Memo: thickness of a film with (11-20) faces needed to reach a target minimum direct gap for AlGaAsN (P3m1)

Target: a minimum direct gap of 1.15 eV for AlGaAsN (P3m1), within 0.04 eV. The setting varied is thickness of a film with (11-20) faces, and the minimum direct gap is calculated with PBEsol using the unnamed plane-wave code. Runs are available only at 5.3, 7, 8.8 and 10.6 Å.

The first run, at 10.6 Å, gives 0.34 eV.
Run one was made at the end of the range and returned too low a value. That leaves settings on one side only. 8.8 Å comes next and gives 0.47 eV.
Since the last step moved toward the target without reaching it, the next run is at 7 Å. Result: 0.92 eV.
Not far enough yet. At 5.3 Å, one step further, the result is 1.15 eV.
The result meets the target (1.15 eV) within tolerance. Search complete.